What strain along [001] under uniaxial stress puts the transverse strain of BaZr2PbO6 (Pmm2) at 0.43 %? Within 0.05 % is good enough. We try settings one by one with MACE-MPA-0 in MACE. The choices are -1.6, -0.8, +0.8 and +1.6 %. Those are the only settings we can run.

Start with +1.6 %. It comes out at -0.45 %. Right now we are too low. Here is the physics: a crystal that is stretched in one direction usually shrinks across it. That points to -0.8 %. The result is 0.23 %.

Put a straight line through those two points. The target sits at roughly -1.51 %. We run -1.6 %, the nearest setting, and get 0.45 %. That is inside the tolerance. We end the search after three runs.